## Screening crystals that contain lutetium for a target band gap

The task is to find, among 11 crystals that contain lutetium, a crystal with a band gap of 3.37 eV, within 0.20 eV. Candidates are calculated one at a time with r2SCAN+rVV10 in VASP. Structural relaxation preceded these calculations and was carried out with PBE.

Known values of mean atomic mass for all candidates are given below.

```
candidate   structure  mean atomic mass (u)
LuYTa2O8           C2                 62.81
La5LuO9          P3m1                 67.57
LuScO3           C2/m                 53.58
LuTaO4         P2_1/c                 69.99
LuAlO3             Cm                 49.99
LuAlGaN3         Imm2                 52.28
LuGaPb           Imma                150.63
LaLuAl2O6       I-42m                 46.38
LuAlGa2Se6         R3                 81.52
LuYAl2O6       P4/mmm                 41.38
SrLuCuS3         Cmcm                 70.39
```

The choice of candidates follows a trend seen in earlier results for crystals that contain lutetium, where a higher mean atomic mass mostly goes with a smaller band gap.

Candidate 1 is LuAlGa2Se6, and the result is 0.60 eV. Too low. Moving to a lower mean atomic mass, the next candidate is LuYAl2O6 (41.38 u), with a result of 3.46 eV. This crystal therefore meets the criterion, and the search stops after two runs.